Which of the crystals of three elements comes closest to the target shear modulus

We have been working through 10 crystals of three elements to find one with a shear modulus of 13.80 GPa, within 2.00 GPa, by calculating the shear modulus of each candidate in turn with MACE-MPA-0 in MACE 0.3.16. For each of the candidates, the volume per atom is available from previous calculations, as shown below.

| candidate | volume per atom (Å³) |
|---|---|
| Be4InAu3 (R3) | 13.584 |
| Zr2HfO (C2/c) | 17.985 |
| Ge5Sn2Pb3 (C2) | 30.716 |
| Al8CoNi7 (Pmmm) | 11.957 |
| HgAs2O6 (P-31m) | 12.114 |
| Al3SbAs2 (P3m1) | 25.240 |
| TiMnSb2 (P-3m1) | 21.084 |
| IrWO4 (P2_1/c) | 11.628 |
| AlInS3 (R-3c) | 19.691 |
| Nb2Si3C5 (R3m) | 11.936 |

Earlier results for crystals of three elements show that those with a larger volume per atom mostly have a lower shear modulus, and this was used to guide the choice of candidates. We began with Be4InAu3 and obtained a shear modulus of 29.38 GPa. The result was too high. We therefore chose a candidate with a larger volume per atom, Zr2HfO with 17.985 Å³, and obtained 57.69 GPa. The value for Zr2HfO went the wrong way, contrary to the rule we had assumed, so other influences besides the volume per atom must play a part. We kept searching. Since the value lay above the target, the next candidate was Ge5Sn2Pb3, which has a larger volume per atom of 30.716 Å³, and its calculation returned 14.07 GPa. That matches the target of 13.80 GPa, and the search was complete.